This entry searches for the thickness of a film with (110) faces at which the density of states near the Fermi level of MoSiGe (I4mm) is 0.545 states/eV per atom, allowing 0.003 states/eV per atom. PBEsol calculations in Quantum ESPRESSO 7.5 supply the values. The setup allows runs at 4.6, 6.9, 9.2 and 11.5 Å, with no settings in between or beyond these.

I start at 11.5 Å, which gives 0.538 states/eV per atom. The value from the first run, taken at an end of the range, was too low. The settings left to try all lie on the same side of it. Of these, 6.9 Å is next, with a result of 0.706 states/eV per atom. The results at 6.9 Å and 11.5 Å bracket the target. A run at 9.2 Å, between the two, gives 0.545 states/eV per atom. The target of 0.545 states/eV per atom is now met within the tolerance, so the search ends after three runs.